### Finding the biaxial strain in the (010) plane that gives BaCaAl7Ga (P2) a target density

At which biaxial strain in the (010) plane does the density of BaCaAl7Ga (P2) come to 3.162 g/cm³, within 0.005 g/cm³? We answer this with calculations using SevenNet-l3i5 in SevenNet 0.13.0. We restrict the calculations to the settings -2, -1, 0, +1 and +2 %, since the setup admits no others.

The first run, at 0 %, gives 3.215 g/cm³.
So far the value is too high. We know that stretching a crystal usually lowers its density. The next run therefore uses +1 % and returns 3.189 g/cm³.
A straight line through the two latest runs points to about +2.0 %. The closest available setting, +2 %, returns 3.163 g/cm³.
This lies within the tolerance, and the search ends after three runs.